At what pressure does Ga2TeS (P4/mmm) have a mean nearest-neighbour distance of 2.724 Å, within 0.002 Å? This is determined by calculation, using PET-OMAD-S in UPET. The settings that can be calculated are 0, 1, 2, 3 and 4 GPa. Values in between cannot be run.

At 0 GPa the result is 2.751 Å. It is known that pressure usually brings the atoms closer together. As the present value is too high, the next run uses 1 GPa, which returns 2.738 Å. Drawing a straight line through the two most recent results puts the target near 2.1 GPa. At 2 GPa, the closest available setting, the result is 2.725 Å. This is within tolerance of the target, so the search ends after three runs.